### Finding the biaxial strain in the (001) plane at which ZrHfO4 (P-4m2) reaches a target volume per atom

The task is to bring the volume per atom of ZrHfO4 (P-4m2) to 11.120 Å³, within 0.010 Å³, by changing the biaxial strain in the (001) plane. Each run is a PBEsol calculation in VASP. We can only run the calculation at 0, +0.5, +1 and +1.5 %. No other settings are available.

The first run, at 0 %, gives 10.943 Å³.

The last run gives a value that is too low. The next setting follows from the fact that stretching a crystal usually gives it more volume. It is +0.5 %, and it gives 11.030 Å³.

The linear estimate from the last two runs is about +1.02 %. The closest setting we can use is +1 %. There the result is 11.119 Å³.

The result at +1 %, 11.119 Å³, lies within the tolerance. We stop after three runs.

The runs are summed up in the table that follows. They appear in the order in which they were made.

```json
[
  {"strain (%)": 0, "volume per atom (Å³)": 10.943},
  {"strain (%)": 0.5, "volume per atom (Å³)": 11.030},
  {"strain (%)": 1, "volume per atom (Å³)": 11.119}
]
```